For HfSeS (P3m1), we search for the pressure that brings the lattice parameter c to 5.7412 Å, within 0.0080 Å. Each run uses PBE+D3(BJ) in GPAW 26.7.0. The available runs use 0, 0.5, 1 and 2 GPa, and nothing lies in between.

Starting at 0 GPa, we find 5.9126 Å. So far the value is too high. We know that pressure usually shortens the lattice parameters. This points to 1 GPa as the next setting, and it yields 5.8170 Å.

From a straight line through the last two points, the target lies at about 1.79 GPa. The nearest setting, 2 GPa, gives 5.7462 Å. The result falls within the tolerance, which completes the search.

The next table sums up the runs in the order in which the text describes them.

| pressure (GPa) | c (Å) |
|---|---|
| 0 | 5.9126 |
| 1 | 5.8170 |
| 2 | 5.7462 |